The biaxial strain in the (001) plane is to be found at which Fe2Co2Ni7Pt (Pmm2) has a mean nearest-neighbour distance of 2.456 Å, within 0.002 Å. Calculations are done with EAM in LAMMPS 22 Jul 2025. No settings other than 0, +1.5, +3 and +4.5 % are available for runs.

First, 0 % is tried, giving 2.490 Å. The result from the first run, made at one end of the settings, is too high. The search is thus confined to one side, and +3 % follows. The value obtained is 2.469 Å.

A straight line through the last two runs reaches the target at about +4.9 %. The nearest available setting, +4.5 %, gives 2.457 Å. This result lies within the tolerance, so no further runs are needed. Total: three runs.

For reference, the runs are tabulated below in the order in which they were made.

| strain (%) | mean nearest-neighbour distance (Å) |
|---|---|
| 0 | 2.490 |
| 3 | 2.469 |
| 4.5 | 2.457 |